## Which of the crystals that contain gallium has the mean nearest-neighbour distance we want

Here there are 11 crystals that contain gallium, and the goal is the one whose mean nearest-neighbour distance comes to 2.65 Å, within 0.03 Å. Each candidate is calculated separately with WC, using SIESTA 5.4.2. We already know the mean atomic mass of all the candidates:

```
candidate	mean atomic mass (u)
GaIn3N4 (R3m)	58.78
MgGaAu2 (P6_3/mmc)	121.99
GaIn3SbP3 (Pmm2)	78.61
GaIn2SbAs2 (P3m1)	95.16
Ga2O3 (C2/m)	37.49
GaCd2CuTe4 (Cm)	108.56
Al2GaSbP2 (P3m1)	51.23
Ga3As2P (P3m1)	65.00
Al2Ga (CdI2 type)	41.23
GaInAsP (Cm)	72.61
ScGaIn2O6 (R3)	44.03
```

We lean on earlier results for crystals that contain gallium here, which show that those with a higher mean atomic mass mostly also have a larger mean nearest-neighbour distance. Beginning with Ga3As2P, we get a mean nearest-neighbour distance of 2.42 Å. Since that is too low, GaIn3SbP3, with a higher mean atomic mass of 78.61 u, is next. Result: 2.52 Å. A straight line through the last two results puts the target at a mean atomic mass of about 96.30 u. Among the candidates left, GaIn2SbAs2 comes nearest with 95.16 u, and it gives 2.63 Å. GaIn2SbAs2 comes out at 2.63 Å, which meets the target, and the search ends after three runs.